# Search among crystals of space group R3 that contain oxygen for a target elastic constant C11

Among 8 crystals of space group R3 that contain oxygen, the search looks for an elastic constant C11 of 192.40 GPa, allowing 5.00 GPa. Each candidate is calculated separately with SevenNet-l3i5+D3(BJ) in SevenNet 0.13.0.

Previous calculations provide the following mean nearest-neighbour distance for the candidates.

```
candidate,mean nearest-neighbour distance (Å)
Mg2TiGeO6,1.907
ScGa2InO6,1.978
Sc3InO6,2.075
YAl3O6,1.911
LaScFeBiO6,2.104
La2YScO6,2.184
KLiTa2O6,2.023
Na2TaNbO6,2.024
```

The search is guided by earlier results for crystals of space group R3 that contain oxygen, in which a larger mean nearest-neighbour distance mostly came with a lower elastic constant C11. For Mg2TiGeO6, the first candidate, the elastic constant C11 is 325.01 GPa. This is too high, so the next candidate has a larger mean nearest-neighbour distance: LaScFeBiO6, with 2.104 Å. It gives 195.00 GPa. LaScFeBiO6 meets the target of 192.40 GPa with 195.00 GPa, after two runs.